Tuning the pressure to reach a chosen volume per atom for Ca2TaSbO6 (I4/m)

We wanted to find the pressure at which the volume per atom of Ca2TaSbO6 (I4/m) came to 13.30 Å³, within 0.03 Å³, and answered this with r2SCAN+D3(BJ) calculations in the unnamed plane-wave code. The available settings were 0, 2, 4 and 6 GPa, and no calculations were made between or beyond them.

At 0 GPa, the first calculation gave 13.48 Å³. Given a value that was too high, and given that pressure lowers the volume per atom, the search moved to 4 GPa. The calculation returned 13.13 Å³. According to a straight line through the two latest points, the target lay near 2.1 GPa. A run at 2 GPa, as close to this as possible, gave 13.30 Å³. The run at 2 GPa gave 13.30 Å³, which was within the tolerance, so the search ended there.